**Searching among crystals that contain phosphorus for a target band gap**

Among 10 crystals that contain phosphorus, we look for a band gap of 2.07 eV, allowing a tolerance of 0.10 eV. The band gap is computed with TASK in VASP, one candidate at a time. Prior to these calculations, the structures were relaxed with PBEsol. Each candidate's mean atomic mass is available beforehand and is shown below.

```
candidate   structure  mean atomic mass (u)
Co3P4            Immm                  43.0
B3AsP2           Pmm2                  28.2
CsNa2P        Heusler                  52.5
Al2GaInP4         R3m                  45.3
Al3In2As4P       Imm2                  64.1
Mn3P4            Immm                  41.2
AlGaAsP          Pmm2                  50.7
Al3As2P         I-4m2                  43.6
Be2GeSnP4         I-4                  41.7
ZnBeGeSnP4        I-4                  48.7
```

Among crystals that contain phosphorus, a higher mean atomic mass has mostly gone together with a larger band gap in earlier results, and the choice of candidates is guided by this. The search begins with Co3P4. Its band gap is 0.00 eV. The result lies below the target. Moving to a higher mean atomic mass, we calculate Al3In2As4P (mean atomic mass 64.1 u) and find 2.28 eV. The value exceeds the target, so we turn to a lower mean atomic mass and calculate AlGaAsP (50.7 u), which yields 2.09 eV. This crystal matches the target of 2.07 eV within the tolerance and is the one that was looked for.